Among 16 crystals of four elements, we seek one with an effective electron mass of 0.43 mₑ to within 0.03 mₑ, calculating the effective electron mass with PBEsol in Quantum ESPRESSO 7.5 for one candidate at a time. All structures had been optimised with PBE before the present calculations.

Previously computed values of the minimum direct gap are collected for all candidates in the following table.

| candidate | minimum direct gap (eV) |
|---|---|
| K6IBrO2 (P4/mmm) | 0.90 |
| BeCd2HgSe4 (Pm) | 0.34 |
| MgCd3Se2S2 (P3m1) | 0.85 |
| YGaBN3 (P3m1) | 1.31 |
| InGaZnO4 (R3m) | 1.03 |
| MgHfAl2O6 (R32) | 3.77 |
| YScGaN3 (P3m1) | 1.77 |
| CaMgZnN2 (P2/c) | 1.24 |
| Li2TaNbO6 (P4/m) | 2.35 |
| Zn5PbSe3S3 (P3m1) | 1.19 |
| MgZn5Cd2Se8 (P3m1) | 0.75 |
| ZrTiPb2O6 (P4mm) | 2.43 |
| KAgSnF6 (F-43m) | 1.64 |
| MgZn2SeS2 (P3m1) | 1.57 |
| Cs6IBrO2 (P4/mmm) | 0.33 |
| Sr2SnPbO6 (I4/m) | 0.69 |

Earlier results for crystals of four elements indicate that those with a larger minimum direct gap mostly also have a larger effective electron mass, and this trend guides the choice of candidates.

For the first candidate, MgZn5Cd2Se8, the calculated effective electron mass is 0.08 mₑ.

The result is below the target, so YScGaN3, with a larger minimum direct gap of 1.77 eV, is calculated next and gives 0.36 mₑ.

A linear estimate based on the two latest results gives a minimum direct gap of about 2.02 eV. The closest remaining crystal, Li2TaNbO6 (2.35 eV), yields 0.45 mₑ.

This crystal thus satisfies the target, and the search ends after three runs in total.